The question addressed here is the share of Sn replaced by In needed for the film height of SnO2 (sheet) to reach 2.16 Å within 0.01 Å. It is answered by CHGNet 0.3.0+D3(BJ) calculations run in the chgnet package. Calculations are available only at 0, 8.33, 14.29 and 25 %.

The first run, at 8.33 %, gives 2.11 Å.

This is too low, and a single run does not show which direction raises it, so a second run is made at 14.29 %. It gives 2.12 Å.

Since the last step did not go far enough, the setting is advanced to 25 %, which yields 2.18 Å.

Between 14.29 % and 25 % no further setting is available, and neither of their results lies within the tolerance of the target value. The target, 2.16 Å, would be reached at about 21.4 % on a straight line between them. The closest result is that of 25 %, 2.18 Å.

The following table summarises every run discussed above, listed in the order of execution.

| share replaced (%) | height (Å) |
|---|---|
| 8.33 | 2.11 |
| 14.29 | 2.12 |
| 25 | 2.18 |